**Finding the biaxial strain in the (001) plane that gives TaWMo2 (P2/m) the strain normal to the plane we want**

The question here is simple: which biaxial strain in the (001) plane gives TaWMo2 (P2/m) a strain normal to the plane of -0.93 %, to within 0.20 %? We answer it step by step with r2SCAN calculations in GPAW. We are limited to a fixed set of settings here, namely -2, -1, +1 and +2 %, so no other values can be chosen.

A first run at -2 % returns 1.99 %. So far the value is too high. Since a crystal that is stretched in a plane usually gets thinner across it, the next setting to try is -1 %, which gives 0.94 %. A straight line through the last two runs reaches the target at about +0.8 %. The nearest setting available is +1 %, which gives -0.88 %. This is within the tolerance, so the search ends here.